# Searching films with (11-20) faces for a given electron affinity

The aim is to find, among 9 films with (11-20) faces, a crystal whose electron affinity is 4.32 eV to within 0.05 eV. Candidates were calculated one after another using PBE in VASP.

The band gap of each candidate is known from earlier calculations and is listed in the table below.

```
candidate,crystal structure,film,band gap (eV)
Al2Ga2BiSb2P(11-20),–,"9 Å, P at the surface",0.597
Al3GaInAs5(11-20),R3m,6.2 Å,0.390
Al2O3(11-20),R-3c,7.2 Å,3.179
SnPb4Te2Se3(11-20),R3m,4.5 Å,1.299
Al2AsP(11-20),P3m1,4.0 Å,2.096
Ga2In3Sb2As3(11-20),R3m,6.6 Å,0.420
Si3SnC4(11-20),P3m1,8.1 Å,0.284
Al2TeC(11-20),R3m,7.3 Å,0.826
SnPbO2(11-20),R3m,7.6 Å,1.391
```

In earlier results for films with (11-20) faces, crystals with a larger band gap have mostly shown a smaller electron affinity. This observation is used to choose among the candidates.

A first calculation on SnPbO2(11-20) yields 3.22 eV. The next candidate is Si3SnC4(11-20), selected for its smaller band gap of 0.284 eV, since the previous value was too low. Its result is 4.66 eV. Linear estimate from the last two points: target at a band gap of about 0.545 eV. Closest remaining candidate: Al2Ga2BiSb2P(11-20), at 0.597 eV. Result: 4.15 eV. The last two results define a straight line. It reaches the target at a band gap of about 0.493 eV. Among those left, Ga2In3Sb2As3(11-20) is closest, at 0.420 eV, and gives 4.41 eV. The search ends here without a match. Going by the results so far and the rule that guided the search, the wanted crystal should have a band gap between 0.420 eV and 0.597 eV, but none of the untried candidates falls in that range. The closest result was that of Ga2In3Sb2As3(11-20), at 4.41 eV.